Finding the biaxial strain in the (0001) plane for a target mean nearest-neighbour distance in AlBAsN (R3m)

At which biaxial strain in the (0001) plane does the mean nearest-neighbour distance of AlBAsN (R3m) come to 1.811 Å? The answer is found by calculations with revPBE in VASP 6.6.1. A deviation of up to 0.001 Å is accepted. Runs are possible only at the following settings: -3, -2, -1 and 0 %.

The starting setting is -1 %. The calculated value there is 1.803 Å.

The value so far is too low. Since stretching a crystal usually moves its atoms apart, the next setting is taken from the side this points to. That setting is 0 %. It gives 1.811 Å. This meets the tolerance. The workflow ends the search.